We search among 10 films with (100) faces for a crystal with a work function of 3.8 eV, within 0.1 eV. We calculate the work function for one candidate at a time with PBEsol in VASP. Earlier calculations provide the mean nearest-neighbour distance of each candidate, listed in the following table.

```
candidate       crystal structure                    film  mean nearest-neighbour distance (Å)
P3N5(100)                    Imm2                   5.2 Å                                1.570
Fe2PdPt(100)               I4/mmm                   3.8 Å                                2.538
LiSbTe2(100)              P-42_1m                   3.7 Å                                2.781
Al2Cd(100)                   Immm                   4.3 Å                                2.901
Ni2SiGe(100)               Pmn2_1                   6.7 Å                                2.276
Si2GeSnC2(100)              I-4m2                   6.9 Å                                2.008
Al4RuMo(100)                 Cmmm                   4.5 Å                                2.587
MgPb(100)                    Pmma                  10.7 Å                                3.143
InAg3Sn2(100)                   –  7 Å, Sn at the surface                                2.879
La2Bi(100)                 I4/mmm                   6.9 Å                                3.311
```

The choice of candidates follows a trend seen in earlier results for films with (100) faces. In these, a larger mean nearest-neighbour distance usually comes with a smaller work function.

Our first calculation, for La2Bi(100), gives 2.9 eV. Since the result is too low, the next candidate has a smaller mean nearest-neighbour distance. InAg3Sn2(100) (2.879 Å) gives 4.3 eV. A linear estimate from the last two results places the target near a mean nearest-neighbour distance of 3.033 Å. The nearest remaining candidate, MgPb(100) with 3.143 Å, yields 3.8 eV. The value matches the target of 3.8 eV within the tolerance, so this crystal ends the search after three runs.